Let's find which biaxial strain in the (0001) plane brings the band gap of TiSiC2 (P3m1) to 1.956 eV, within 0.010 eV. The calculations use HSE06 in Quantum ESPRESSO 7.5. Just so it's clear, the relaxation of the structures was done earlier, with PBEsol. The set of possible runs is limited to -1, 0, +1 and +2 %.

Starting at 0 %, the result is 1.889 eV. The result is too low. To find out which direction helps, we make a second run at -1 %, which comes out at 1.806 eV.

A straight line through the last two results hits the target at roughly +0.8 %. The nearest setting to that is +1 %, which gives 1.962 eV. That meets the target of 1.956 eV within the tolerance. The search took three runs in total.